We want to know at which biaxial strain in its plane the electron affinity of Sc2Ge2Se5 (single layer) reaches 4.74 eV, within 0.02 eV. We answer this with r2SCAN+rVV10 calculations in VASP 6.6.1. The structures were not relaxed with the method used for these calculations. They come from an earlier relaxation with LDA. Runs are available at -1, 0, +1 and +2 % and at no other settings.

The search opens with a run at 0 %, which gives 4.77 eV. Since the result is above the target and one run gives no direction, we add a run at +2 %, which yields 5.04 eV. The last step went the wrong way, so the next run is at -1 %, on the other side. It gives 4.69 eV. No setting reaches the target of 4.74 eV. It lies between the results for the neighbouring settings -1 % and 0 %, but neither is within the tolerance. The closest is 0 %, with 4.77 eV. A straight line between the two results would reach the target at about -0.4 %.